### Progress on finding a wanted density among crystals that contain selenium

We search 13 crystals that contain selenium for one with a density of 6.2 g/cm³, within 0.1 g/cm³, and calculate the density with PBEsol in VASP 6.6.1 for one candidate at a time. We already know the mean atomic mass of all candidates, as the following table shows.

```
candidate    structure  mean atomic mass (u)
Au2Se3            Fdd2                 126.2
NdMo6Se8           R-3                  90.1
Na2Ga2Te3Se       Fmm2                  80.9
Ge4Te3Se           R3m                  94.0
Cu8SeSO2         F-43m                  54.3
CuBSe2           I-42d                  58.1
GaAgSe2             Cm                  83.9
GaIn3Te3Se          P1                 109.5
ScSnSe2I         I-4m2                  89.7
Ga2TeSeS            Cc                  75.6
Pb4Te3Se         Pm-3m                 161.3
CsNaSe          P4/nmm                  78.3
ZnBeSe2          I-42d                  58.1
```

Among crystals that contain selenium, a higher mean atomic mass mostly goes with a higher density, according to earlier results. The search uses this to pick candidates.

We start with GaIn3Te3Se, which gives 6.7 g/cm³. To bring the value down, we take Ge4Te3Se, a crystal with a lower mean atomic mass of 94.0 u. The result is 6.1 g/cm³. This crystal meets the criterion, and the search closes.